# Finding the share of S replaced by Se at which Na3SbS4 (I-43m) reaches a set formation energy

The formation energy of Na3SbS4 (I-43m) should reach −0.740 eV/atom within 0.002 eV/atom. The share of S replaced by Se is varied to find the point. Method: PBE, program: the unnamed code. Calculations can be done for 0, 25, 50, 75 and 100 % and for no other settings.

First setting 25 %. The value comes out as −0.761 eV/atom. This is too low. One run does not show which way to go, so a second run is made at 50 %. It gives −0.753 eV/atom. The last two points on a straight line give about 91 % for the target. The run goes to 100 %, the nearest option, and gives −0.726 eV/atom. Drawing a straight line through the two latest runs points to about 74 %. So the next run is at 75 %, which gives −0.740 eV/atom. This lies within the tolerance. The search ends.

Here are the runs, in the order in which they were done.

| share replaced (%) | formation energy (eV/atom) |
|---|---|
| 25 | −0.761 |
| 50 | −0.753 |
| 100 | −0.726 |
| 75 | −0.740 |